## Locating a wanted gap between filled and empty levels among point defects in crystals that contain lithium

I ask which of 11 point defects in crystals that contain lithium has a gap between filled and empty levels of 2.3 eV, within 0.2 eV, and calculate the gap between filled and empty levels for one candidate at a time with HSE06 in the unnamed code. Earlier calculations give the following values of change in volume per atom for the candidates.

| candidate | crystal structure | defect | change in volume (%) |
|---|---|---|---|
| Li7TaO6 | R3 | S-doped, cell of 56 atoms | 3.470 |
| LiNbO2 | P6_3/mmc | 2.78% Se | 2.430 |
| LiC2O2 | C2/m | P-doped, cell of 50 atoms | 3.507 |
| LiZrAlPd | F-43m | Na-doped, cell of 32 atoms | 1.210 |
| LiH3C3N3ClO3 | R3m | Br-doped, cell of 56 atoms | 2.466 |
| LiNbO3 | R3c | 12.5% Si | −0.424 |
| Li2O | antifluorite | K-doped, cell of 48 atoms | 6.509 |
| LiO | P6_3/mmc | Be-doped, cell of 32 atoms | 1.865 |
| LiTaO3 | R3c | Ge-doped, cell of 40 atoms | 4.805 |
| LiRuBi2O6 | P2_1/c | Sn-doped, cell of 40 atoms | −0.016 |
| LiNb3O8 | Cmcm | Pt-doped, cell of 48 atoms | −0.301 |

Earlier results for point defects in crystals that contain lithium show that those with a larger change in volume per atom mostly have a larger gap between filled and empty levels, and I use this to guide the choice.

A first calculation, for Sn-doped LiRuBi2O6, gives a gap between filled and empty levels of 1.3 eV. Too low. I therefore pick Na-doped LiZrAlPd, whose change in volume per atom is larger at 1.210 %, and obtain 1.1 eV. The result for Na-doped LiZrAlPd moved away from the target, against the rule of thumb, so change in volume per atom is not all that counts. I continue the search. Since the result lies below the target, I choose a candidate with a larger change in volume per atom. It is LiNbO2 with 2.78% Se (2.430 %), and the result is 2.4 eV. This crystal meets the target of 2.3 eV, so the search ends here.